You vary the thickness of a film with (110) faces for AlAs (zinc blende) until its electron affinity comes to 4.278 eV within 0.030 eV. The calculations run in VASP with r2SCAN+D3(BJ). The crystal structures were relaxed with r2SCAN before these calculations. For this task, you pick your runs from 6, 10, 14.1 and 18.1 Å and from nothing else.

Run one uses 10 Å and returns 4.445 eV. That is too high, and one run does not show which way to go, so the second run uses 18.1 Å. It gives 4.292 eV. That meets the target within the tolerance. The search ends here, after two runs.